**A crystal with a specified band gap from among crystals that contain cadmium**

Calculations with CP2K 2026.2 at the PBE+D3(BJ) level were carried out candidate by candidate to find which of 10 crystals that contain cadmium has a band gap of 2.141 eV within 0.030 eV. The formation energy of each candidate is known from earlier calculations and is listed in the following table.

```
candidate    structure  formation energy (eV/atom)
CdSnO3             R-3                       −1.35
Mg4CdO5           I4/m                       −2.34
CdSnAsP            R3m                       −0.02
Cd2AsCl            R3m                       −0.37
Cd2TeSe            R3m                       −0.51
CdCu2SiSe4         I-4                       −0.31
Zn3Cd3HgSe7        R3m                       −0.51
K4ZnCd3O6           P1                       −1.25
CdSiN2           P-6m2                        1.00
CaCdGe           P-62m                       −0.55
```

In earlier results for crystals that contain cadmium, crystals with a higher formation energy mostly had a smaller band gap, which guides the selection here.

We began with CdSnAsP, whose band gap comes out as 0.000 eV. With the result below the target, we turned to Mg4CdO5, whose formation energy of −2.34 eV/atom is lower, and found 2.155 eV. This crystal is therefore the one that was looked for, and the search ends after two runs.